This search covers 15 crystals of two elements. It looks for a band gap of 2.950 eV, within 0.100 eV. Each run is a revPBE+D3(BJ) calculation in Quantum ESPRESSO for a single candidate. The geometries come from a prior relaxation with PBE+D3(BJ).

For each candidate, the mean atomic mass is already known. It is given below.

```
candidate  structure  mean atomic mass (u)
Sb2Se3          Pnnm                 96.09
GaSe             R3m                 74.35
Sb2O3           Fdd2                 58.30
Bi2Se3          C2/c                130.97
SnO           P4/nmm                 67.35
GaS         P6_3/mmc                 50.89
Sb2Se3          R-3m                 96.09
Sb2Te3          R-3m                125.26
Bi2O3           Fdd2                 93.19
Bi2Se3          Immm                130.97
MgCl2           R-3m                 31.74
InTe             R3m                121.21
SeS2              C2                 47.70
InSe             R3m                 96.90
CdCl2           R-3m                 61.10
```

The choice of candidates relies on earlier results for crystals of two elements. There, the band gap mostly falls as the mean atomic mass rises. Those with a higher mean atomic mass mostly have a smaller band gap.

Bi2Se3 (Immm) is calculated first. It gives 0.000 eV.

The value lies below the target. So the next candidate should have a lower mean atomic mass. GaSe is chosen, at 74.35 u. Its result is 0.877 eV.

The last result is too low. A crystal with a lower mean atomic mass is next. This is MgCl2, with a mean atomic mass of 31.74 u. It gives 5.794 eV.

The target should lie near a mean atomic mass of 56.39 u, by a straight line through the last two results. Sb2O3 has 58.30 u, the nearest value left. The calculation gives 2.888 eV.

This crystal matches the target of 2.950 eV. The search is complete after four runs.